Exercise: at which share of As replaced by P does the lattice parameter a of ZrAs2 (Pnma) reach 6.77 Å, within 0.02 Å? Calculations with PBEsol in VASP answer this. The available settings are limited to 0, 37.5, 50, 87.5 and 100 %.

At 87.5 %, the first run gives 6.47 Å. One run below the target fixes no direction, so a second is made at 50 %, giving 6.60 Å. A linear estimate gives about 1 %. The nearest setting that can be run is 0 %. It gives 6.77 Å. The result meets the target 6.77 Å within the tolerance, so no further run is needed.

For reference, all runs of this exercise are tabulated below in the order performed.

```
share replaced (%)  a (Å)
87.5                 6.47
50                   6.60
0                    6.77
```